Here the question is at what biaxial strain in its plane the work function of W2Se3S (single layer) comes to 5.27 eV within 0.01 eV, and it is answered by SCAN calculations run in VASP 6.6.1. Runs are restricted to -0.5, 0, +0.5 and +1 %.

Starting at −0.5 %, the calculation yields 5.24 eV.

At the outermost setting the value already fell short of the target, which leaves settings on one side only. Of these, 0 % is run next, with a result of 5.27 eV. That is close enough to 5.27 eV, and the search concludes after two runs.